**Which of the crystals that contain hafnium has the bulk modulus we are after**

Here is the search for a bulk modulus of 235 GPa, within 5 GPa, among 15 crystals that contain hafnium. Each candidate was calculated in turn with PBEsol in VASP.

For each candidate, the volume per atom is known from previous calculations:

| candidate | structure | volume per atom (Å³) |
|---|---|---|
| ZrHfSiGeO8 | I-4m2 | 11.30 |
| HfWN2O2 | Pc | 10.72 |
| ZrHfCO | P3m1 | 12.09 |
| HfSi2GeO8 | C222 | 10.40 |
| HfRhBi | half-Heusler | 21.19 |
| HfNbC2 | P4/mmm | 11.56 |
| HfMoSi | P3m1 | 17.31 |
| HfFeSi | Pnma | 14.11 |
| ZrHfN2O | I4mm | 17.28 |
| Y3HfN4 | Cmmm | 13.36 |
| BaSrHfSnO6 | P4_2/mmc | 13.90 |
| BaSrHf2O6 | P4/mmm | 14.04 |
| ZrHf2SnO8 | Pmmm | 12.43 |
| HfTiSn2O8 | C2/m | 11.79 |
| HfV3C4 | Pm-3m | 9.68 |

The guide here was a trend from earlier results for crystals that contain hafnium, in which a larger volume per atom mostly comes with a lower bulk modulus.

ZrHfN2O came first and gave 163 GPa. Too low, so I picked ZrHfCO, whose volume per atom of 12.09 Å³ is smaller. Its result was 221 GPa. Drawing a straight line through the last two points suggests a volume per atom of roughly 10.84 Å³. The closest remaining candidate is HfWN2O2, at 10.72 Å³, which gave 238 GPa. This one fits, and the search ended after three runs.